### The biaxial strain in the (0001) plane that gives Zr2Hf2SnS10 (P-3m1) a chosen density

At what biaxial strain in the (0001) plane does the density of Zr2Hf2SnS10 (P-3m1) come to 5.02 g/cm³, within a tolerance of 0.01 g/cm³? Calculations with PBE+D3(BJ) in GPAW are used to find out. For this question the available runs cover -0.75, 0, +0.75 and +1.5 % only.

The opening run is made at 0 % and comes out at 4.97 g/cm³.

So far the result is too low. It is known that stretching a crystal usually lowers its density, so -0.75 % is the natural next step, and it gives 5.02 g/cm³.

This meets the target: at -0.75 % the value is 5.02 g/cm³, found after two runs.